The effective electron mass across crystals that contain gallium and a match to the target

Here is how I searched 13 crystals that contain gallium for an effective electron mass of 0.494 mₑ, to within 0.020 mₑ. Each candidate was calculated separately with WC in GPAW 26.7.0. Here is the minimum direct gap for each candidate, taken from earlier calculations:

| candidate | structure | minimum direct gap (eV) |
|---|---|---|
| GaAlSb2 | P-4m2 | 0.52 |
| YGaO3 | R-3c | 3.79 |
| Ga2O3 | R-3c | 2.67 |
| GaAgO2 | R-3m | 1.81 |
| LuGaO3 | cubic perovskite | 3.75 |
| GaBN2 | P3m1 | 2.99 |
| GaAgO2 | P6_3/mmc | 1.80 |
| GaCu2BSe4 | I-4 | 0.86 |
| GaBN2 | R3m | 3.00 |
| Ga5As4P | I-4 | 0.58 |
| GaP | zinc blende | 1.63 |
| GaCuO2 | P6_3/mmc | 1.53 |
| GaInO3 | P6_3/mmc | 1.59 |

I chose with one rule in mind: for crystals that contain gallium, earlier results show the minimum direct gap and the effective electron mass mostly rise together, so a larger minimum direct gap points to a larger effective electron mass. First up was GaAlSb2, at 0.113 mₑ. That was too low. I tried GaBN2 (R3m) next, with a minimum direct gap of 3.00 eV, which is larger, and found 0.436 mₑ. The last two points, on a straight line, suggest a minimum direct gap of about 3.45 eV. Among those left, LuGaO3 is nearest with 3.75 eV. It came out at 0.485 mₑ. That makes this the crystal I was after, matching 0.494 mₑ closely enough.